Which strain along [111] under uniaxial stress brings the transverse strain of LiTi4CuS8 (F-43m) to a set value

The task is to find the strain along [111] under uniaxial stress at which the transverse strain of LiTi4CuS8 (F-43m) reaches 0.60 %, within 0.06 %. We answer it with r2SCAN calculations in the unnamed plane-wave code. Here the available settings are -2, -1, +1 and +2 %, and results exist for no others.

The first run, at +1 %, gives −0.30 %. The result up to now is too low. It is known that a crystal that is stretched in one direction usually shrinks across it, so the setting should be changed in that sense, and we therefore try −1 %, obtaining 0.30 %. A linear estimate based on the last two runs gives about −2.0 %. The nearest possible setting, −2 %, yields 0.61 %. With this result inside the tolerance, the search is finished.